We search 14 crystals of three elements for a volume per atom of 15.18 Å³ within 0.60 Å³, running PBE in VASP 6.6.1 on one candidate after another. The mean atomic mass is known beforehand for each candidate:

```
candidate,mean atomic mass (u)
CrCoF4 (Cmmm),31
NbNi3P2 (Pm),55
Hf3V2Ga6 (Pmmn),96
Zn6Cr6B (Fd-3m),55
TaIrO4 (P2_1/c),73
Cu2BiSb (P-6m2),114
HgSnSe2 (R-3m),119
Al2Cu5Ag (Amm2),60
ZnSeO4 (F-43m),35
SmNi4B4 (P4_2/n),48
Mn4SbAs3 (P-6m2),71
Fe9Si4C2 (I-42m),43
La3Co2Sn7 (Cmmm),114
Cs3IBr2 (P-6m2),114
```

The choice draws on earlier results for crystals of three elements: where the mean atomic mass is higher, the volume per atom is mostly larger as well.

First, HgSnSe2 yields 25.91 Å³. Above target. Next comes Hf3V2Ga6, with a lower mean atomic mass (96 u), and the result is 16.87 Å³. To bring the value down, we pick a crystal with a lower mean atomic mass, TaIrO4 at 73 u. It gives 10.52 Å³. After three runs, the search stops with no hit. The rule that guides it points to a mean atomic mass from 73 u to 96 u, and the remaining candidates all lie outside that window. Hf3V2Ga6 comes closest, with 16.87 Å³.